## Matching a wanted density of states near the Fermi level across films with (001) faces that contain silicon

The task: find one of 12 films with (001) faces that contain silicon whose density of states near the Fermi level is 0.52 states/eV per atom, within 0.04 states/eV per atom. We calculate candidates one by one with PBE in SIESTA 5.4.2.

Earlier work gives us the mean nearest-neighbour distance for all candidates. The table collects them.

```
candidate,crystal structure,film,mean nearest-neighbour distance (Å)
CoNiSi4(001),C2/m,12.9 Å,2.3129
Ni2PdSi3(001),–,"8 Å, Pd at the surface",2.3108
Fe3NiSi4(001),–,"9 Å, Ni at the surface",2.2923
NiSi(001),P2_13,6.7 Å,2.3314
Ni2PtSi3(001),–,"8 Å, Pt at the surface",2.3151
BaSi(001),Cmcm,10.4 Å,2.9156
Ni2SiGe(001),P2_1/m,17.3 Å,2.3255
CoNiSiGe(001),P2_1,9.2 Å,2.3466
CaSi(001),Cmcm,3.9 Å,2.6960
TiSi2(001),Cmcm,5.3 Å,2.5051
CoNi2Si3(001),–,"8 Å, Co at the surface",2.2751
TiSi(001),Pnma,5.0 Å,2.4891
```

Earlier data on films with (001) faces that contain silicon show a trend. Those with a larger mean nearest-neighbour distance mostly also have a higher density of states near the Fermi level. We let this trend guide the search. The search begins with Ni2SiGe(001), at a density of states near the Fermi level of 0.37 states/eV per atom. The value falls short. We choose CoNiSiGe(001), whose mean nearest-neighbour distance of 2.3466 Å is larger. The calculation yields 0.49 states/eV per atom. This is within the tolerance of the target, and the search stops after two runs.